Our goal is a crystal with a volume per atom of 14.416 Å³, within 0.700 Å³, among 12 crystals that contain europium. With PBEsol in VASP, we calculate one candidate at a time until we find one.

Below you find the mean atomic mass of each candidate, taken as known before the search starts.

```
candidate	structure	mean atomic mass (u)
EuNb2O6	P4/mmm	48.2
Eu2TeSe	P4/mmm	127.6
EuZn2SbP	P3m1	87.1
SrEuAgAuAs2	P3m1	115.7
EuAg3	Fm-3m	118.9
EuVSO2	P4/mmm	53.4
SrEuAsI	R3m	110.4
Eu2O3	P-3m1	70.4
EuZn3	Fm-3m	87.0
EuCuSb	P6_3/mmc	112.4
EuSiSb2	P3m1	105.9
Eu2SeS	P4/mmm	103.7
```

For crystals that contain europium, earlier results suggest that a higher mean atomic mass mostly goes with a larger volume per atom. This trend helps us decide which candidate to try next.

As a first candidate we take EuZn2SbP, which gives 21.927 Å³.

Too high. A crystal with a lower mean atomic mass should bring us closer, so we try EuVSO2 with 53.4 u, which gives 13.790 Å³.

This is the crystal we wanted, found after two runs.